## Finding the biaxial strain in the (001) plane at which Si4GeSn3 (P2) reaches a target mean nearest-neighbour distance

Here is how I found the biaxial strain in the (001) plane at which Si4GeSn3 (P2) has a mean nearest-neighbour distance of 2.488 Å, to within 0.001 Å. All runs were done with r2SCAN in the unnamed code. I should add that I can only run the calculations at -3, -2, -1 and 0 % and at nothing in between.

To begin with I tried -2 %, which gave 2.468 Å. The value so far was too low, and since stretching a crystal usually moves its atoms apart, the next setting had to lie on the side that corrects this. I chose -1 %, which gave 2.478 Å.

Drawing a straight line through the last two results puts the target at roughly 0.0 %. The closest setting I could use was 0 %, and there the result was 2.488 Å. Since this lies within the tolerance, the search was complete after three runs.

For reference, the table below lists every run from above in the order it was done.

| strain (%) | mean nearest-neighbour distance (Å) |
|---|---|
| -2 | 2.468 |
| -1 | 2.478 |
| 0 | 2.488 |